# Adjusting strain along [001] under uniaxial stress to reach a target transverse strain for TiN (rock salt)

Question: at which strain along [001] under uniaxial stress does the transverse strain of TiN (rock salt) reach -0.30 %, within 0.03 %? Answered with PBE+D3(BJ)-ATM calculations in the unnamed code. Calculations can be done at -2, -1, +1 and +2 % only.

Run 1 at -1 % yields 0.15 %.
The last result is too high, and a crystal that is stretched in one direction usually shrinks across it. The next run therefore uses +2 % and gives -0.29 %.
That is near enough to -0.30 %, so the search ends after two runs.